Task: find the biaxial strain in the (001) plane at which the band gap of NaMgAs (P4/nmm) reaches 1.19 eV, within 0.01 eV. Calculations with PBE+D3(BJ) in SIESTA answer this. At -2.4, -1.2, 0, +1.2 and +2.4 % a run is possible, and at no other setting.

A first calculation at 0 % returns 1.15 eV. Too low so far. With a single point the direction is unknown, so +1.2 % is tried next, giving 1.12 eV. By a linear estimate, the target lies near -1.6 %. The next run uses the nearest setting, -1.2 %, and returns 1.17 eV. A straight line through the last two runs reaches the target near -2.2 %. The nearest available setting is -2.4 %, which gives 1.19 eV. That is within the tolerance of the target, so the search ends.